Among 10 point defects in crystals that contain carbon, we look for a substitution energy of -0.888 eV with a tolerance of 0.200 eV. The substitution energy of each candidate is calculated with PBEsol in VASP 6.6.1, one at a time.

From earlier calculations, the change in volume per atom of every candidate is already known:

\begin{tabular}{lrrr}
\hline
candidate & crystal structure & defect & change in volume (\%) \\
\hline
Y2H2C & P-3m1 & Si-doped, cell of 30 atoms & 3.601 \\
Hf2Si3C5 & P3m1 & N-doped, cell of 30 atoms & -0.646 \\
CoCuBC & Amm2 & Ru-doped, cell of 32 atoms & 1.636 \\
Si4Ge2SnC3 & R3m & B-doped, cell of 30 atoms & -2.424 \\
CdSiTeC & R3m & Al-doped, cell of 28 atoms & -2.205 \\
MgAl2C2 & P-3m1 & Sn-doped, cell of 30 atoms & 3.198 \\
Nb2CS & P6\_3/mmc & B-doped, cell of 32 atoms & 0.435 \\
Ti2MoCN2 & P-6m2 & P-doped, cell of 24 atoms & 4.571 \\
TaSi3C4 & P3m1 & V-doped, cell of 32 atoms & 0.578 \\
TiTa3C4 & P4/mmm & Mg-doped, cell of 32 atoms & 0.521 \\
\hline
\end{tabular}

Among point defects in crystals that contain carbon, a larger change in volume per atom mostly goes with a higher substitution energy, as earlier results show. We use this to choose among the candidates.

We start with Al-doped CdSiTeC, which gives -1.929 eV.

This is too low, so the next candidate should have a larger change in volume per atom. We take N-doped Hf2Si3C5, whose change in volume per atom is -0.646 %. It gives -1.064 eV.

This result is within the tolerance, so this is the crystal being sought.